Search over thickness of a film with (10-10) faces for a wanted electron affinity of PbS (P6_3mc)

For PbS (P6_3mc), the thickness of a film with (10-10) faces was sought at which the electron affinity equalled 3.366 eV to within 0.040 eV. The runs used r2SCAN in VASP. Structural relaxation had been done earlier with PBE, and those structures were used as input. The workflow allowed runs at 3.6, 7.1, 10.7 and 14.2 Å and at no other settings.

At 10.7 Å, the first run gave 4.012 eV. The value was above the target. Since one run gave no direction, a second run followed at 14.2 Å, giving 4.107 eV. The last step had gone the wrong way, so the next run was made at 7.1 Å, on the other side. It gave 4.003 eV. The last step had gone the right way but not far enough, so the next run was made at 3.6 Å, further on. It gave 3.350 eV. With the result within the tolerance around the target of 3.366 eV, the search was complete after four runs.